Li2ZrN2 (P-3m1): basal-plane lattice thermal conductivity at 300 K against strain along [11-20] under uniaxial stress

Search for the strain along [11-20] under uniaxial stress that brings the basal-plane lattice thermal conductivity at 300 K of Li2ZrN2 (P-3m1) to 17.04 W/(m K), within 0.30 W/(m K), using PBEsol calculations in Quantum ESPRESSO 7.5. Possible settings for the runs: -1, 0, +1 and +2 % only.

The first calculation, at -1 %, comes out at 17.83 W/(m K). An end setting was used first and its value is too high. Only one side is left to search, and +1 % comes next, with 15.50 W/(m K). From a linear estimate the target lies at about -0.3 %. The run at 0 %, as near as is available, gives 16.45 W/(m K). Neither -1 % nor 0 % is within tolerance, though the target (17.04 W/(m K)) lies between their results and the two are neighbouring settings. The closer of the two is 0 %, with 16.45 W/(m K). By straight-line interpolation the target would be reached near -0.4 %.